For H2C5S2BrN2 (P2_1/c), runs with r2SCAN+D3(BJ) in the unnamed code search for the pressure that brings the change in volume per atom to -16.2 %, within 0.5 %. At settings other than 1, 2, 3 and 4 GPa, no runs can be done.

First run: 3 GPa, giving -13.7 %. Since the value is too high and a single run cannot tell the direction, 1 GPa is tried next, giving -6.6 %.

Drawing a straight line through the last two points puts the target near 3.7 GPa, so 4 GPa comes next and gives -16.1 %. The target of -16.2 % is met within the tolerance, and the search is complete after three runs.